# Finding the biaxial strain in the (001) plane at which Sr2TaGaO6 (I4/m) reaches a target in-plane stress

At which biaxial strain in the (001) plane does the in-plane stress of Sr2TaGaO6 (I4/m) reach 1.693 GPa, within 0.200 GPa? We answer this with PBE calculations in VASP. The available settings are -1, -0.5, +0.5 and +1 %. Runs at any other setting are not possible.

Our first calculation is at +0.5 %. It yields 1.184 GPa.

With the value too low, and knowing that more stretching needs more tensile stress, we choose +1 %. This run gives 2.327 GPa. No setting meets the target. The target of 1.693 GPa lies between the results for +0.5 % and +1 %, which are neighbours. Neither result is within the tolerance. The closest is +0.5 %, with 1.184 GPa. A straight line between the two results reaches 1.693 GPa at about +0.72 %.